The question is at which biaxial strain in the (001) plane the minimum direct gap of SeC2S2N2 (Pnma) reaches 2.56 eV, within 0.01 eV. I answered it with r2SCAN+D3(BJ) calculations in the unnamed code. We can run the calculations at 0, +1.2, +2.4 and +3.6 % and at no other setting.

The first run, at 0 %, gives 2.59 eV. The opening run was at the limit of the settings and gave too high a value. All other settings are therefore on the same side, and +1.2 % came next. It returned 2.55 eV. That meets the target within the tolerance, and the search ends there.